Searching among films with (100) faces that contain nickel for a prescribed density of states near the Fermi level

Calculations with the unnamed code, using PBE, are performed candidate by candidate in order to find which of 11 films with (100) faces that contain nickel has a density of states near the Fermi level of 1.107 states/eV per atom, within 0.040 states/eV per atom. Previous calculations provide the mean nearest-neighbour distance for all of the candidates. These values are given below.

| candidate | crystal structure | film | mean nearest-neighbour distance (Å) |
|---|---|---|---|
| ZrNiRuSi2(100) | I-4m2 | 5.8 Å | 2.4048 |
| VNi3(100) | I4/mmm | 5.3 Å | 2.4403 |
| NiSi(100) | Pnma | 13.0 Å | 2.2857 |
| CoNiSiGe(100) | P2_1 | 13.7 Å | 2.3117 |
| NiPdSi2(100) | Pmn2_1 | 8.5 Å | 2.3141 |
| NiPt(100) | – | 9 Å, Pt at the surface | 2.5998 |
| TiNiGe2(100) | Pmn2_1 | 9.8 Å | 2.4816 |
| LuNi2B2C(100) | I4/mmm | 3.5 Å | 1.8047 |
| FeNi(100) | C2/m | 4.1 Å | 2.4245 |
| LaZnNiSi(100) | Cmmm | 8.3 Å | 2.5429 |
| Fe2CoNi(100) | Imm2 | 3.7 Å | 2.3923 |

Among films with (100) faces that contain nickel, a larger mean nearest-neighbour distance has generally gone together with a higher density of states near the Fermi level in earlier results. The search makes use of this. Starting with FeNi(100), one obtains a density of states near the Fermi level of 1.167 states/eV per atom. To lower the result, a candidate with a smaller mean nearest-neighbour distance is needed, and Fe2CoNi(100) (2.3923 Å) is calculated next, giving 1.104 states/eV per atom. As the value lies within the tolerance of the target, this crystal is the one sought, found after two runs.